A screen of crystals that contain oxygen for a given elastic constant C44

We look for an elastic constant C44 of 15.3 GPa, within 3.0 GPa, among 15 crystals that contain oxygen. Each candidate is calculated separately. The method is PBEsol, the program VASP 6.6.1. Earlier calculations give the formation energy of each candidate. The table below lists them.

| candidate | structure | formation energy (eV/atom) |
|---|---|---|
| Cd2SiGeO6 | R3 | −1.83 |
| NiO | rock salt | −0.56 |
| AgNO3 | R3c | −0.35 |
| Y2O3 | P-3m1 | −3.65 |
| La2O3 | P-3m1 | −3.52 |
| ZrCdO3 | R32 | −2.49 |
| K2IBrO6 | R3m | −0.92 |
| Rb2Zr2O5 | P4/mmm | −2.78 |
| Sr2NbAlO6 | P4/mmm | −3.09 |
| YAuO2 | R-3m | −2.30 |
| KAlC2O6 | R-3 | −2.04 |
| PbTiO3 | P4mm | −2.42 |
| BaNb2PbO6 | Fm-3m | −2.56 |
| Ba2HfNbO6 | P4/mmm | −3.21 |
| Ca2ZrTiO6 | P4mm | −3.26 |

Earlier results hold a useful hint for crystals that contain oxygen. Those with a higher formation energy tend to have a lower elastic constant C44. So the formation energy guides the search.

The search begins with La2O3, which gives 64.8 GPa.

The result is too high. A crystal with a higher formation energy should help. We choose KAlC2O6, at −2.04 eV/atom, and get 21.3 GPa.

The straight line through the last two results reaches the target at a formation energy of about −1.84 eV/atom, and Cd2SiGeO6 (−1.83 eV/atom) is closest among those left. It gives 36.4 GPa.

The result for Cd2SiGeO6 moved away from the target, against the rule of thumb. So the formation energy is not all that counts. We continue the search. We are above the target. We therefore move to a higher formation energy. The candidate K2IBrO6 has −0.92 eV/atom and gives 16.3 GPa.

It is within the tolerance, so the search ends with this crystal.